## Screening crystals that contain titanium by formation energy

Among 13 crystals that contain titanium I want to find one with a formation energy of −1.853 eV/atom, within 0.100 eV/atom. The formation energy is computed with optB88-vdW in VASP for one candidate after another.

The following table gives the mean atomic mass of the candidates, which is known beforehand.

| candidate | mean atomic mass (u) |
|---|---|
| Ti3Pb (P6_3/mmc) | 87.70 |
| CaTiO3 (R3c) | 27.19 |
| Ti3Ag5 (Amm2) | 85.37 |
| Ti3In (P4/mmm) | 64.61 |
| Ti7TaC4 (R3m) | 47.01 |
| ZrTi3N4 (P-6m2) | 36.36 |
| Zr4TiN5 (R-3m) | 48.28 |
| MgTiO3 (R3c) | 24.03 |
| TiAlRu2 (Heusler) | 69.25 |
| TiAl3 (Cu3Au type) | 32.20 |
| TiMo (Cmmm) | 71.91 |
| TiFe (CsCl type) | 51.86 |
| TiZn (CsCl type) | 56.62 |

For crystals that contain titanium, I know from earlier results that the formation energy mostly rises with the mean atomic mass. Where I need a higher formation energy, I pick a candidate whose mean atomic mass is higher.

My first choice is Ti7TaC4, with a result of −0.709 eV/atom. The result is too high. The next candidate should have a lower mean atomic mass, so I take CaTiO3, with 27.19 u, and obtain −3.504 eV/atom. Drawing a straight line through the two latest points, I expect the target at a mean atomic mass of about 38.90 u. I take ZrTi3N4, at 36.36 u, the nearest one left, and obtain −1.822 eV/atom. This is close enough to the target of −1.853 eV/atom, so I stop here with this crystal after three runs.